Here the task is to pick, out of 12 crystals that contain oxygen, one whose volume per atom is 13.5 Å³, within 0.4 Å³. Each candidate is run separately with PBE in the unnamed plane-wave code. Below is the mean atomic mass of each candidate, which is known in advance.

| candidate | mean atomic mass (u) |
|---|---|
| Al2O5 (C2/m) | 19.1 |
| MgNb2O5 (Cmcm) | 36.3 |
| AlO2 (P4_2/nnm) | 19.7 |
| Sr2SO (R-3m) | 55.8 |
| Sc2HfO3 (P6/mmm) | 52.7 |
| La2NbO5 (I-4m2) | 56.3 |
| Zn2InO (P4/mmm) | 65.4 |
| BiO3 (P4_132) | 64.2 |
| KCaHfSbO6 (Imm2) | 47.5 |
| Al2O5 (Pmmn) | 19.1 |
| Cd2SeO (P4/mmm) | 79.9 |
| Sr2TlO2 (P-3m1) | 82.3 |

Among crystals that contain oxygen, a higher mean atomic mass mostly goes with a larger volume per atom, at least in earlier results. That is a useful guide here. A first run on Cd2SeO yields 19.0 Å³. With the last result too high, Sr2SO follows (mean atomic mass 55.8 u, which is lower), and it gives 22.3 Å³. Against expectation, Sr2SO lands further from the target, which shows that mean atomic mass isn't the only factor. To bring the value down, Al2O5 (Pmmn) is next, as its mean atomic mass is lower (19.1 u). The result is 11.4 Å³. Based on a straight line through the previous two results, a mean atomic mass of about 26.2 u should do it. That makes AlO2 (19.7 u) the best choice left, and it gives 11.1 Å³. Here AlO2 breaks the rule of thumb, moving away from the target, so more than mean atomic mass matters. To bring the value up, MgNb2O5 is next, as its mean atomic mass is higher (36.3 u). The result is 12.5 Å³. Drawing a straight line through the last two points, the target sits near a mean atomic mass of 48.2 u. The closest remaining candidate is KCaHfSbO6 at 47.5 u, which gives 13.5 Å³. It falls within the tolerance, so the crystal has been found.